At which biaxial strain in the (10-10) plane does SiO2 (P6_222) reach a minimum direct gap of 5.90 eV, within 0.02 eV? I worked this out with PBE calculations in Quantum ESPRESSO. The setup allows runs at -2, -1, 0, +1 and +2 %, but not at any other setting.

Starting at 0 %, the calculation gave 5.79 eV. It came out too low. To find out which way to go, I ran -1 % as well and got 5.86 eV. A straight line through the last two runs reaches the target at about -1.6 %. The nearest setting available is -2 %, which gave 5.90 eV. This lands close enough to the target of 5.90 eV, and the search ended after three runs.